For AlInSbN (P3m1), the strain along [0001] under uniaxial stress that gives a maximum zone-centre phonon frequency without LO shift of 655.5 cm⁻¹ within 1.0 cm⁻¹ is determined with PET-OMat-S, using UPET. Runs are restricted to -2, -1, 0, +1 and +2 %.

The initial calculation is performed at +2 % and yields 627.3 cm⁻¹. The first run was made at one end of the available settings, and its value was too low. Only settings on one side remain, so 0 % was run next. It gave 642.5 cm⁻¹.

A straight-line estimate through the last two points gives about -1.7 %. The nearest available setting is -2 %, and it yields 655.4 cm⁻¹. This lies within the tolerance of the target, and the search is stopped here.

All runs described above are listed below in the order in which they were made.

```json
[
  {"strain (%)": 2, "max. phonon at Γ, no LO shift (cm⁻¹)": 627.3},
  {"strain (%)": 0, "max. phonon at Γ, no LO shift (cm⁻¹)": 642.5},
  {"strain (%)": -2, "max. phonon at Γ, no LO shift (cm⁻¹)": 655.4}
]
```